Using CP2K with optB88-vdW, I determine at which strain along [100] under uniaxial stress the minimum direct gap of W2Mo2Te5S3 (Pm) is 0.775 eV, to within 0.006 eV. My calculations are restricted to the settings -1.5, -0.75, 0, +0.75 and +1.5 %, so I cannot evaluate any value in between.

At +0.75 %, the first calculation yields 0.712 eV. The value is too low, but I do not yet know the direction. At 0 %, I obtain 0.741 eV.

A straight line through the last two runs reaches the target at about -0.88 %. The nearest available setting is -0.75 %, which gives 0.771 eV. This is within the tolerance, so I stop here.

The table below lists all runs described above, in the order in which I made them.

```
strain (%)  minimum direct gap (eV)
0.75                          0.712
0                             0.741
-0.75                         0.771
```